### Workflow record: band gap of InCuO2 (P6_3/mmc) controlled by biaxial strain in the (11-20) plane

At which biaxial strain in the (11-20) plane would the band gap of InCuO2 (P6_3/mmc) come to 0.286 eV, within 0.009 eV? This was determined by PBE calculations in VASP. Runs were possible only at the following settings: -1.6, -0.8, 0 and +0.8 %.

At +0.8 %, the first run gave 0.165 eV.

A value that was too low came from the first run, which had used the setting at the end of the range. The search therefore continued with 0 % on the only side left, and this run gave 0.226 eV.

A straight line through the last two runs reached the target at about -0.79 %. The nearest setting available was -0.8 %, which gave 0.285 eV.

With the result within the tolerance around the target of 0.286 eV, the search was complete after three runs.

The runs are tabulated below in the order in which they were performed.

| strain (%) | band gap (eV) |
|---|---|
| 0.8 | 0.165 |
| 0 | 0.226 |
| -0.8 | 0.285 |